Here I look among 11 crystals that contain silicon for one with a density of 5.6 g/cm³ within 0.3 g/cm³, calculating each candidate in turn with PBEsol in VASP.

For every candidate the mean atomic mass is known beforehand:

| candidate | mean atomic mass (u) |
|---|---|
| Hf2Si3Ge (C2) | 85.6 |
| InCdAgSiSe4 (I-4) | 84.9 |
| Si6SnC7 (R3m) | 26.5 |
| Zn2MoSiO7 (Cm) | 33.3 |
| TiMoSi2 (Pmm2) | 50.0 |
| Mg3AlSi8 (R-3m) | 27.0 |
| HfSi3Ge3C (Pmm2) | 61.6 |
| SiSn4C3 (P3m1) | 67.4 |
| SiO2 (R32) | 20.0 |
| Si2Ge11Sn3 (Pm) | 75.7 |
| Ti3Ir3Si2Ge (P-6) | 94.3 |

I choose using a trend from earlier results for crystals that contain silicon: where the mean atomic mass is higher, the density is mostly higher as well. My first choice is Hf2Si3Ge, which gives 8.8 g/cm³. Too high. I move to a lower mean atomic mass and choose TiMoSi2 (50.0 u), which gives 5.8 g/cm³. That matches the target of 5.6 g/cm³ within the tolerance, so I stop here.